# HfNiSn (half-Heusler): density against strain along [111] under uniaxial stress

This search varies the strain along [111] under uniaxial stress for HfNiSn (half-Heusler). The target is a density of 10.56 g/cm³, give or take 0.01 g/cm³. The calculations use PBE in VASP 6.6.1. Runs are possible only at -4.5, -3, -1.5 and 0 %.

A run at 0 % comes first. It gives 10.34 g/cm³. The current value is too low. The next setting follows from physics, because stretching a crystal usually lowers its density. We choose −1.5 %. It yields 10.41 g/cm³.

Drawing a straight line through the last two results gives about −4.7 %. The nearest setting we can use is −4.5 %. There the value is 10.56 g/cm³. This is close enough to the target of 10.56 g/cm³. The search is complete.